### Finding the biaxial strain in the (001) plane that gives Zn4CdSe5 (I-4m2) a target strain normal to the plane

The task is to find the biaxial strain in the (001) plane at which Zn4CdSe5 (I-4m2) has a strain normal to the plane of 1.4 %, to within 0.3 %. The strain normal to the plane is calculated with PET-MAD-S 1.6 in UPET. Only the settings -2.4, -1.2, +1.2 and +2.4 % are available for the runs, so the answer has to be one of these.

Starting at +1.2 %, we obtain −1.4 %. It is known that a crystal that is stretched in a plane usually gets thinner across it. Since the value so far is too low, this points the search toward −2.4 %, and that setting gives 2.7 %. A linear estimate based on the last two runs gives about −1.3 %. Running at the nearest setting, −1.2 %, yields 1.4 %. The search is therefore complete after three runs, with the result within the tolerance.